**Finding the biaxial strain in the (0001) plane that sets the mean nearest-neighbour distance of TiTeSe (P-3m1)**

At which biaxial strain in the (0001) plane does the mean nearest-neighbour distance of TiTeSe (P-3m1) reach 2.623 Å, within 0.001 Å? Calculations with PBE+D3(BJ) in GPAW 26.7.0 answer this. Only the values -2, -1, 0, +1 and +2 % can be sampled in the calculations.

The starting point is -2 %. It gives 2.611 Å. The last value was too low. It is known that stretching a crystal usually moves its atoms apart. This points to 0 % as the next setting. The run gave 2.622 Å. The value is within the tolerance. No further runs are needed. The search took two runs.